At which biaxial strain in the (11-20) plane does the minimum direct gap of K3I2Cl (P-3m1) come to 4.26 eV, within 0.01 eV? This question is addressed by LAK calculations performed with VASP. The calculations employ structures relaxed in advance with r2SCAN. The search is restricted to the discrete settings -2.4, -1.2, 0, +1.2 and +2.4 %.

An initial run at −1.2 % yields 4.31 eV. As the result lies above the target and the direction of change is not yet known, a second calculation is carried out at +1.2 %. It gives 4.17 eV.

A linear estimate from the two latest runs gives approximately −0.3 %. Running at the nearest available setting, 0 %, yields 4.26 eV. This value meets the target within the tolerance, and no further calculations are required.